Target minimum direct gap of ZnHgSeS (P3m1): scan in thickness of a film with (11-20) faces

For ZnHgSeS (P3m1), the thickness of a film with (11-20) faces is varied until the minimum direct gap is within 0.050 eV of 1.941 eV. All runs use HSE06 in the unnamed plane-wave code. Crystal structures were relaxed with PBEsol before these calculations. The permitted settings are 4, 6.1, 8.1 and 10.1 Å. No other values can be requested.

At 8.1 Å, the first calculation yields 2.178 eV. Too high. To find the direction, the next run is made at 4 Å, giving 2.935 eV. Since the last step went the wrong way, 10.1 Å is tried on the other side. Result: 1.934 eV. This is within the tolerance, and the search ends.